This search targets an in-plane stress of 0.81 GPa (within 0.20 GPa) for MgZnTe2 (P3m1), varying the biaxial strain in the (0001) plane. All runs use PBEsol in Quantum ESPRESSO 7.5. Runs can be performed at -2.4, -1.2, +1.2 and +2.4 %, but not at any intermediate setting.

The first calculation, at -2.4 %, yields -2.03 GPa. So far the value is too low. We know that more stretching needs more tensile stress, so the search continues with -1.2 % and obtains -0.98 GPa. A straight line through the last two runs reaches the target at about +0.8 %. The nearest available setting, +1.2 %, gives 0.94 GPa. That result meets the target of 0.81 GPa within the tolerance, and we stop after three runs.